## Matching a required maximum zone-centre phonon frequency without LO shift within a set of crystals of three elements

Our goal is a crystal with a maximum zone-centre phonon frequency without LO shift of 138.1 cm⁻¹, allowing 20.0 cm⁻¹ either way. There are 13 crystals of three elements to choose from, and each calculation, done with SevenNet-l3i5 in SevenNet, covers one of them.

From earlier calculations we already know the mean nearest-neighbour distance of every candidate:

```
candidate          mean nearest-neighbour distance (Å)
Al6As5P (P3m1)                                    2.45
Sn4PbSe5 (I4/mmm)                                 3.02
Sc6BiSb (P-6m2)                                   3.19
Cs4KF5 (C2/m)                                     2.91
MoTeBr (F-43m)                                    2.72
V6NiSn (Pm-3)                                     2.36
Si3Ge3N8 (C2)                                     1.77
Ta6InSn (Pm-3)                                    2.73
Li2HfTa (Pmm2)                                    2.81
Ta2WN3 (R32)                                      2.20
Ni6HgSn (R-3m)                                    2.54
NbRu3O8 (Cmmm)                                    1.99
ZrNbO4 (R-3m)                                     2.20
```

For crystals of three elements, earlier results show the mean nearest-neighbour distance and the maximum zone-centre phonon frequency without LO shift mostly moving in opposite directions, so a larger mean nearest-neighbour distance suggests a lower maximum zone-centre phonon frequency without LO shift. That guides our choice.

First up is NbRu3O8, with a result of 676.5 cm⁻¹. Too high a result points to a larger mean nearest-neighbour distance, and Sn4PbSe5, at 3.02 Å, is calculated next, yielding 132.7 cm⁻¹. The result is close enough, so the search can stop here with this crystal.